Which of these 11 crystals of space group R3 has a formation energy of −0.59 eV/atom? We accept anything within 0.09 eV/atom and check candidates one by one with PBEsol calculations in VASP 6.6.1.

Here is the volume per atom for each candidate, known from earlier calculations:

| candidate | volume per atom (Å³) |
|---|---|
| Y2Al3GaIn2O12 | 11.04 |
| Mg2VBO6 | 9.48 |
| TaWMoN3 | 10.22 |
| TiAg2WO6 | 11.43 |
| LuAl3O6 | 9.48 |
| Cd3Se2S | 27.05 |
| Sc2AlFeO6 | 10.35 |
| In8AsP7 | 23.34 |
| Mg3Zn3Se2S4 | 21.96 |
| K6NbVSe8 | 30.87 |
| LaFeSb2O6 | 14.59 |

To choose the next candidate, we lean on earlier results for crystals of space group R3, which show that those with a larger volume per atom mostly have a higher formation energy.

First up is TiAg2WO6, with a formation energy of −1.79 eV/atom. This is below the target. The next crystal is Mg3Zn3Se2S4, whose volume per atom of 21.96 Å³ is larger. It gives −1.05 eV/atom. The linear estimate from the last two results is a volume per atom of about 28.51 Å³. We take Cd3Se2S (27.05 Å³), the closest one left, and get −0.57 eV/atom. That matches the target of −0.59 eV/atom, and we can stop after three runs.